The question here concerns Tl3AsS3 (R3m): what share of As replaced by Sb brings its band gap to 1.792 eV, give or take 0.020 eV? Calculations with HSE06@PBE, carried out in GPAW, provide the answer. It should be kept in mind that the geometries come from a prior relaxation with PBE. Runs can be made at 0, 33.3, 66.7 and 100 %, but not at values in between or beyond these.

A first calculation at 100 % returns 2.099 eV. An extreme setting was used for the first run, and the value it produced is too high. This leaves settings on one side only, and the natural next step is 33.3 %. That run gives 1.947 eV. Since the value moved toward the target but fell short, we go on to 0 % and obtain 1.794 eV. The result is close enough to the target value of 1.792 eV to fall within the tolerance, and the search is complete after three runs.